# Search over biaxial strain in the (001) plane for a target density of VO2 (Pnma)

To find the biaxial strain in the (001) plane giving VO2 (Pnma) a density of 3.977 g/cm³ (tolerance 0.005 g/cm³), a series of PET-OMat-S calculations was run in UPET. Runs are limited to 0, +1.5, +3 and +4.5 %.

The search starts at +4.5 %, with a result of 3.943 g/cm³.

The current result is too low. Since stretching a crystal usually lowers its density, the next run uses +3 %, on the side this indicates. It gives 3.977 g/cm³. The deviation from the target is within the tolerance, which ends the search.